I searched for the biaxial strain in the (010) plane that gives SrCaTi2O6 (Cmcm) a volume per atom of 11.46 Å³, accepting a deviation of 0.01 Å³. All runs used rigid-ion Morse with LAMMPS. It should be said that the calculations are restricted to -2.25, -1.5, -0.75 and 0 %.

At 0 %, the calculation gives 11.69 Å³. At this point the result is too high. It is known that stretching a crystal usually gives it more volume, so the search moves to −1.5 %. This gives 11.53 Å³. A straight line through the last two runs reaches the target at about −2.16 %. The nearest available setting is −2.25 %, which gave 11.45 Å³. This meets the target within the tolerance. The search is complete after three runs.